Dependence of the density of HfNiSi (half-Heusler) on the strain along [001] under uniaxial stress

Calculations with RPBE, performed in SIESTA 5.4.2, are used to find the strain along [001] under uniaxial stress at which HfNiSi (half-Heusler) has a density of 8.83 g/cm³, allowing a deviation of 0.01 g/cm³. Calculations are available only at the settings 0, +0.75, +1.5 and +2.25 %.

The first run, at 0 %, gives 8.90 g/cm³. It is established that stretching a crystal usually lowers its density. Since the value so far is too high, the search moved to +1.5 %, where the calculation gave 8.84 g/cm³. That result is within the tolerance, and the search is complete after two runs.